### Matching a target density among crystals with the zinc-blende structure

We search 8 crystals with the zinc-blende structure for one with a density of 6.96 g/cm³ within 0.10 g/cm³, calculating the density with LDA in the unnamed code for one candidate at a time. Each candidate's mean atomic mass, known in advance, appears in the table below.

```
candidate  mean atomic mass (u)
HgTe                     164.09
GeC                       42.32
FeO                       35.92
AlO                       21.49
SnC                       65.36
ZnTe                      96.49
CdTe                     120.00
TiGe                      60.25
```

We rely on earlier results for crystals with the zinc-blende structure, in which a higher mean atomic mass mostly accompanies a higher density, to select among the candidates.

1. The first candidate, GeC, gives 6.05 g/cm³.
2. Since the result is too low, the next candidate has a higher mean atomic mass. For SnC (65.36 u), we obtain 6.97 g/cm³.

The result identifies this crystal as the one sought.